The question is at which strain along [110] under uniaxial stress the band gap of CsPbBr2F (P4/mmm) reaches 1.485 eV, within 0.005 eV. I answered it with WC calculations in FLEUR MaX-R8.1. The crystal structures were relaxed with LDA beforehand, and these calculations use those geometries. The set of possible settings is fixed: -2.25, -1.5, -0.75 and 0 %.

The first run, at −1.5 %, gives 1.451 eV.

That is too low, and one run does not show which way to go, so the second run is at −0.75 %. It gives 1.486 eV. With this result inside the tolerance, the search is complete after two runs.